A search through crystals that contain strontium for a given shear modulus

Which of 15 crystals that contain strontium has a shear modulus of 17 GPa, within 3 GPa? To find out, the shear modulus is calculated with MACE-MPA-0 in MACE 0.3.16, one candidate at a time.

Each candidate's formation energy has been calculated before, and those values are collected below.

```
candidate      structure  formation energy (eV/atom)
Ba4SrO5             I4/m                     -2.6321
BaSrHfTiO6          Pmm2                     -3.3868
BaSrHfSnO6        P4/nmm                     -2.9285
Sr2HfTaO6           C2/m                     -3.2669
SrAl2        cubic Laves                     -0.2615
SrTiNi2Sb2           R3m                     -0.6198
Sr2MgPd2            C2/c                     -0.5997
Sr3PN              Pm-3m                     -0.7951
Ba2SrCa15           C2/m                      0.0178
SrHfRu2Si2          P4mm                     -0.5532
BaSrIn2As2            Pm                     -0.6891
SrTiO3               R3m                     -3.2976
SrScFe4Ge4          C2/m                     -0.2927
BaSr3Hg2Bi4           Cm                     -0.6686
NaSrGa6           P4/mmm                     -0.1256
```

In earlier calculations on crystals that contain strontium, a higher formation energy has mostly been accompanied by a lower shear modulus, which gives the search a sensible direction. For SrTiNi2Sb2, the first crystal tried, the result is 37 GPa. That is too high, so the next candidate should have a higher formation energy: Ba2SrCa15, with 0.0178 eV/atom. It gives 7 GPa. On a linear estimate from the last two results, the target lies at a formation energy near -0.1947 eV/atom. SrAl2, with -0.2615 eV/atom, is the closest of the remaining crystals and gives 35 GPa. A linear estimate places the target at a formation energy of around -0.0819 eV/atom, so the next candidate is NaSrGa6, whose formation energy is -0.1256 eV/atom. It gives 18 GPa. This result is close enough to the target of 17 GPa, which makes this crystal the one sought.